The biaxial strain in the (111) plane at which the volume per atom of Hf3N4 (I-43d) reaches 11.071 Å³, within 0.030 Å³, was sought by calculations at the PBE level with VASP. Runs are available at -2, -1, 0, +1 and +2 % only.

A first calculation was made at -1 %, yielding 10.659 Å³. A value that is too low has been obtained up to this point. Since stretching a crystal usually gives it more volume, the setting 0 % is selected next, and the result is 10.792 Å³. A linear estimate from the two most recent runs gives about +2.1 %. Since +2 % is the nearest available setting, it was used. The result was 11.058 Å³. The search was concluded at +2 %, where 11.058 Å³ meets the target of 11.071 Å³. Altogether, three runs were needed.